Here I try to find, out of 10 point defects in crystals that contain nitrogen, one whose defect formation energy is 1.864 eV within 0.200 eV. Each candidate is calculated separately with PBEsol in VASP.

I list below the outward shift of the neighbours of each candidate, as known from earlier calculations.

| candidate | crystal structure | defect | mean outward shift of neighbours (Å) |
|---|---|---|---|
| TiNb2VN4 | P-3m1 | Nb-on-V antisite, cell of 32 atoms | 0.05 |
| Ta4CN | P-3m1 | C-on-N antisite, cell of 24 atoms | 0.00 |
| Al2In5N7 | C2 | Al vacancy, cell of 27 atoms | 0.31 |
| Sc3InN4 | Cmmm | N vacancy (next to 1 In and 5 Sc), cell of 31 atoms | 0.04 |
| RuMoN2 | P6_3/mmc | N vacancy, cell of 31 atoms | −0.03 |
| TaNb2N3 | Amm2 | Ta vacancy, cell of 29 atoms | 0.13 |
| Ga3PN2 | P3m1 | Ga-on-N antisite (site 3 of 4), cell of 36 atoms | 0.28 |
| Al8C3N4 | R-3m | N vacancy (site 2 of 2), cell of 44 atoms | 0.11 |
| ZrMoN2 | P-6m2 | Mo-on-Zr antisite, cell of 36 atoms | −0.05 |
| Nb4CN3 | P-3m1 | C vacancy, cell of 31 atoms | 0.02 |

Among point defects in crystals that contain nitrogen, those with a larger outward shift of the neighbours have mostly shown a higher defect formation energy in earlier results. I relied on this when selecting candidates.

My first calculation is for the Al vacancy in Al2In5N7 and gives 9.505 eV.

Since the value is above the target, I choose the N vacancy in RuMoN2, whose outward shift of the neighbours is smaller at −0.03 Å. Its result is 0.148 eV.

A straight line through the last two results puts the target at an outward shift of the neighbours of about 0.03 Å. Of the remaining candidates, the C vacancy in Nb4CN3 comes nearest (0.02 Å), and it gives 1.678 eV.

This crystal meets the target of 1.864 eV, which ends the search.